The question considered here is the biaxial strain in the (001) plane at which BaYSe2F (P4/mmm) attains a density of 5.018 g/cm³, with a tolerance of 0.010 g/cm³. Calculations with r2SCAN, carried out in the unnamed code, are used to answer it. Calculations are available only at -3, -2, -1 and 0 %.

The first run, at 0 %, gives 4.923 g/cm³. The value obtained so far is too low. Since stretching a crystal usually lowers its density, the next setting is -1 %, which gives 5.011 g/cm³. The value is thus close enough to the target of 5.018 g/cm³, and the search concludes.